Which of 10 crystals that contain indium comes to a volume per atom of 17.45 Å³, give or take 0.60 Å³? To find out, PBEsol calculations in GPAW 26.7.0 are run for one candidate at a time. The candidates are listed below together with their known mean atomic mass.

```
candidate             mean atomic mass (u)
Li8AlGaIn4As2 (C2/m)                    48
MnIn2AgSeS3 (Cm)                        71
Al3In3P2N4 (P3m1)                       45
In3Bi2Sb (P3m1)                        147
InTlN2 (Cm)                             87
GaIn3Sb3As (Pmm2)                      107
In7Au4Sb (Amm2)                        143
In4Se (P-42_1c)                        108
InNi (R-3m)                             87
In2Fe2SeC (P4mm)                        72
```

Among crystals that contain indium, a higher mean atomic mass has generally gone together with a larger volume per atom in earlier results, which helps to decide which candidate to try.

The crystal In7Au4Sb comes first, and its volume per atom turns out to be 23.53 Å³. The value is too high, which points to a lower mean atomic mass. The next choice, GaIn3Sb3As at 107 u, yields 31.25 Å³. For GaIn3Sb3As the result departed from the target against expectation, showing that the mean atomic mass is only part of the picture. The search carries on from here. To bring the result down, a crystal with a lower mean atomic mass is needed, and Al3In3P2N4, with a mean atomic mass of 45 u, gives 16.03 Å³. A straight line through the last two results puts the target at a mean atomic mass of about 51 u. Of the candidates left, Li8AlGaIn4As2 comes nearest, at 48 u, and gives 17.29 Å³. This result lies within the tolerance, and the crystal is the one sought.